### Finding the share of K replaced by Cs that gives K2PO3F (Pnma) a chosen mean nearest-neighbour distance

r2SCAN calculations in VASP are used to find the share of K replaced by Cs at which the mean nearest-neighbour distance of K2PO3F (Pnma) equals 1.941 Å to within 0.006 Å. Runs are available at 0, 25, 50, 75 and 100 % and at no other settings.

We begin at 0 % and obtain 1.855 Å. With the starting setting at the edge of what is available and its result below the target, the search can only proceed in one direction. It moves to 50 %, where the calculation returns 1.921 Å.

A straight line through the last two runs reaches the target at about 65 %. The nearest available setting is 75 %, which gives 1.942 Å. That is within the tolerance, and the search stops here, after three runs in total.

For reference, the runs are listed below in the order in which they were made.

| share replaced (%) | mean nearest-neighbour distance (Å) |
|---|---|
| 0 | 1.855 |
| 50 | 1.921 |
| 75 | 1.942 |